Our target is a surface energy of 0.66 J/m² for SrSi (Cmcm), within 0.01 J/m². We vary the thickness of a film with (001) faces and calculate each setting with PBE in VASP 6.6.1. We restrict the search to 4.1, 8.1, 12.2 and 16.2 Å, since the setup allows runs at these settings only.

We begin with a run at 12.2 Å, which gives 0.59 J/m². We are below the target, but one result cannot show the direction. A second run at 16.2 Å gives 0.58 J/m². We moved the wrong way. A run on the other side, at 8.1 Å, gives 0.66 J/m². The result matches 0.66 J/m² within the tolerance, and the search stops after three runs.